Tuning the maximum zone-centre phonon frequency without LO shift of Ga2SbN (P3m1) by pressure

Calculations with r2SCAN in VASP were used to determine at which pressure the maximum zone-centre phonon frequency without LO shift of Ga2SbN (P3m1) came to 589.6 cm⁻¹, within 5.0 cm⁻¹. Only the settings 0, 5, 10 and 15 GPa were available for the runs.

The first run, at 0 GPa, gave 542.3 cm⁻¹. Since the first run was at the limit of the range and gave too low a value, every remaining candidate lay on one side of it. The following run used 10 GPa and returned 615.7 cm⁻¹. Drawing a straight line through the last two results placed the target near 6.4 GPa. The closest setting available was 5 GPa, and it gave 587.1 cm⁻¹. The search was therefore finished, having reached 589.6 cm⁻¹ within the tolerance.